Question: which of 11 crystals that contain hydrogen has a mean nearest-neighbour distance of 1.26 Å, within 0.01 Å? The mean nearest-neighbour distance is calculated with r2SCAN+D3(BJ) in the unnamed code, one candidate at a time.

Known mean atomic mass of the candidates:

```
candidate,structure,mean atomic mass (u)
H3CF,P2_1/c,7
H2C4SN,P2_1/c,12
Au5HCl4,I4/mmm,113
H2Se6C7,P-1,37
PH13C16O2,P-1,8
H6C14SN2OF2,P-1,11
As2H2C9S2Cl2,P-1,23
ZnH2O2,P-3m1,20
H8C13O,P2/c,8
H4C9N2O,C2/m,10
H15C14SO,P-1,7
```

The choice is guided by earlier results for crystals that contain hydrogen: a higher mean atomic mass has mostly come with a larger mean nearest-neighbour distance.

First up is As2H2C9S2Cl2, at 1.46 Å. To come down, the next choice is H15C14SO, whose mean atomic mass of 7 u is lower. It gives 1.17 Å. A straight line through the last two results puts the target at a mean atomic mass of about 12 u. Of those left, H2C4SN comes nearest (12 u) and gives 1.26 Å. This crystal is the one the search was looking for.